The question is which strain along [110] under uniaxial stress brings the mean nearest-neighbour distance of InP (zinc blende) to 2.5829 Å, within 0.0007 Å. It is answered by optB88-vdW calculations carried out with CP2K. Runs are available at -2.25, -1.5, -0.75 and 0 % and at no intermediate or further settings.

At 0 %, the first calculation gives 2.5880 Å.

The result so far is too high. Since stretching a crystal usually moves its atoms apart, the next run used -0.75 %, which gave 2.5828 Å.

This is within the tolerance, so the search ends after two runs.

By interpolation between the runs, the value 2.5829 Å corresponds to about -0.736 %.